Task: among 12 crystals of space group Imm2, find one with a Debye temperature of 460.53 K, within 20.00 K. I compute one candidate at a time, using PET-OMat-S in UPET 0.3.1. Earlier calculations give the volume per atom of each candidate:

| candidate | volume per atom (Å³) |
|---|---|
| TaNbMo2P4 | 15.236 |
| ZrHf2CN2 | 12.133 |
| GaIn2Sb2P | 30.659 |
| Al5As2P3 | 21.882 |
| Ta2SeC | 14.650 |
| SiGe7Sn2 | 25.887 |
| In3SbAsP | 30.731 |
| Si2Ge3SnN8 | 10.161 |
| NiPtMo | 13.914 |
| AlCo2Cu2 | 11.778 |
| In3AsP2 | 27.468 |
| ZrVN2 | 10.595 |

Earlier results for crystals of space group Imm2 show that those with a larger volume per atom mostly have a lower Debye temperature. I use this to choose candidates.

Starting with SiGe7Sn2: 297.00 K.

Too low a result was obtained, and the next candidate, Al5As2P3, was picked for its smaller volume per atom of 21.882 Å³. Its result is 461.14 K.

That matches 460.53 K, so the search ends here.